Finding the strain along [001] under uniaxial stress that gives Al5InAs2N4 (Cm) a chosen uniaxial stress

At what strain along [001] under uniaxial stress does the uniaxial stress of Al5InAs2N4 (Cm) reach 1.790 GPa, to within 0.300 GPa? We answer this with calculations using PET-MAD-S 1.6 in UPET 0.3.1. The choice is restricted to -2.4, -1.2, +1.2 and +2.4 %, since these are the only settings at which a run can be made.

The search opens with a run at -2.4 %, which gives -3.548 GPa. So far the value is too low. Physics gives a clear hint here: more stretching needs more tensile stress. Following that hint, we move to -1.2 % and obtain -1.777 GPa. The last two points, joined by a straight line, reach the target at about +1.2 %. At +1.2 %, the nearest setting, the result is 1.716 GPa. This result lies within the tolerance, which completes the search.